The task is to find, among 13 crystals of space group P1 that contain nitrogen, one with a density of 5.12 g/cm³, within 0.20 g/cm³. Candidates are calculated one by one with PET-OMAD-S in UPET 0.3.1.

For each candidate the mean atomic mass is available in advance:

```
candidate     mean atomic mass (u)
B3PC6N2                         14
Zn4Si2GeSnN8                    39
Mg4ZrSi2SnN8                    30
Zn4PC4N7                        27
TiTaNbCN2                       60
Y2Sc6AlInN10                    36
Mg3ZnSi4N8                      23
Ta3Nb3P2N4                      78
Al2GaInN4                       37
AlGa3InN5                       42
Zr2HfSi3N8                      40
Cd4Si2GeSnN8                    51
ZrHf2Si3N8                      46
```

Among crystals of space group P1 that contain nitrogen, earlier results link the two properties. When the mean atomic mass is higher, the density is mostly higher. The choice follows this.

The first candidate is Zn4Si2GeSnN8. Its density comes out at 5.72 g/cm³.

The result is above the target. So the next pick is Y2Sc6AlInN10, with a lower mean atomic mass of 36 u. It gives 5.18 g/cm³.

That is close enough to 5.12 g/cm³. This crystal is the answer.